The question is which share of Hf replaced by Zr brings the lattice parameter c of HfO2 (P4_2/nmc) to 5.201 Å, within 0.003 Å. Calculations with r2SCAN in VASP answer it. The available settings are 0, 25, 50, 75 and 100 %. No others can be run.

Starting at 100 % yields 5.226 Å. The first setting lay at the edge of the range. The resulting value was too high. The search could only continue in one direction. It continued with 75 %. The value there is 5.214 Å. The linear estimate from the last two runs is about 48 %. The closest setting on offer is 50 %. The result is 5.201 Å. This is within the tolerance. The search ends.